Target: a density of 9.022 g/cm³ ± 0.020 g/cm³ for LaPd2Ge2 (I4/mmm), by adjusting the pressure. Calculations: PET-MAD-S 1.6, UPET. The calculations can be run at 0, 2, 4 and 6 GPa and at no other settings.

Starting at 0 GPa, the result is 8.558 g/cm³.

Pressure raises the density. With the value so far too low, the search continues at 4 GPa, which yields 8.887 g/cm³.

From a linear estimate the target lies at about 5.6 GPa. Running at the nearest setting, 6 GPa, yields 9.036 g/cm³.

That is close enough to the target of 9.022 g/cm³, and no further runs are needed.

The runs discussed on this page are summarised in the table below, in the order they were made.

```
pressure (GPa),density (g/cm³)
0,8.558
4,8.887
6,9.036
```